Searching crystals that contain hafnium for a chosen formation energy

We look for a crystal with a formation energy of -0.88 eV/atom within 0.10 eV/atom among 10 crystals that contain hafnium. Each candidate gets its own PBEsol calculation in VASP.

Earlier calculations supply the volume per atom for all candidates. We list them in the table below.

```
candidate,structure,volume per atom (Å³)
HfFeCoNi,P4mm,13.02
HfW3Si8,Cmmm,13.92
CaSc2HfO6,P4/mmm,12.21
HfCl2,fluorite,19.15
Hf3Ti2WN6,C2/m,10.48
HfV3Si4Ge4,C222,14.17
Hf2NbVO8,Pmm2,10.30
HfMoCN,Pm,11.66
HfTiW2Si8,Amm2,14.37
HfAlN,Pmn2_1,12.97
```

To choose candidates, we use a trend from earlier results: among crystals that contain hafnium, a larger volume per atom mostly comes with a higher formation energy. A first calculation for HfW3Si8 yields -0.43 eV/atom. We need a smaller volume per atom and take HfAlN, with 12.97 Å³. It returns -0.85 eV/atom. With -0.85 eV/atom, HfAlN answers the question after two runs.